# Looking through crystals of three elements for a crystal with a given effective hole mass

Using SIESTA with PBE+D3(BJ), we go through 11 crystals of three elements, one at a time, to find an effective hole mass of 1.13 mₑ within 0.10 mₑ. Earlier calculations give the band gap of each candidate, listed below.

| candidate | structure | band gap (eV) |
|---|---|---|
| Cs3BrCl2 | P-6m2 | 4.6 |
| CdSnO2 | Imma | 0.5 |
| SiSnC2 | P6_3mc | 1.1 |
| MgGeN2 | R-3m | 2.1 |
| MgZn7O8 | Cm | 1.2 |
| SiSnC2 | P3m1 | 1.0 |
| Mg2ZnO3 | P-3m1 | 3.1 |
| Cd4S3O | P-43m | 0.5 |
| MgZn2O3 | I-4m2 | 1.6 |
| Li2CuF4 | P2_1/c | 0.8 |
| ZnSiN2 | R-3m | 2.4 |

Earlier results give us a hint for crystals of three elements. Those whose band gap is larger mostly have an effective hole mass that is larger, so we pick candidates with that in mind.

1. First up is CdSnO2. Its effective hole mass is 0.41 mₑ.
2. We need to go up, so we try a larger band gap: SiSnC2 (P3m1) at 1.0 eV, which gives 0.47 mₑ.
3. That is too low, so the next candidate should have a larger band gap: MgZn2O3, with 1.6 eV. It gives 0.71 mₑ.
4. The last two results, joined by a straight line, call for a band gap of about 2.7 eV. We take ZnSiN2, the nearest remaining match at 2.4 eV, and get 0.66 mₑ.
5. Against expectation, ZnSiN2 ends up further from the target. The band gap is only part of the picture, and the search continues. With the result below the target, the next choice is Mg2ZnO3, which has a larger band gap of 3.1 eV. Its result is 1.11 mₑ.

That meets the target of 1.13 mₑ, and this crystal is the one we were after.